Which strain along [001] under uniaxial stress gives Ta2W2TeSe7 (Cm) a density of 8.824 g/cm³, to within 0.005 g/cm³? Runs with r2SCAN+D3(BJ) in VASP 6.6.1 settle the question. Only the settings 0, +0.8, +1.6 and +2.4 % are available for runs.

You start at 0 % and obtain 8.890 g/cm³. So far the result is too high. We know that stretching a crystal usually lowers its density. This tells us which side to search, and the next run uses +0.8 %, which gives 8.855 g/cm³.

A straight line through the last two runs reaches the target at about +1.51 %. The nearest available setting is +1.6 %, which gives 8.823 g/cm³. With this result the search is complete.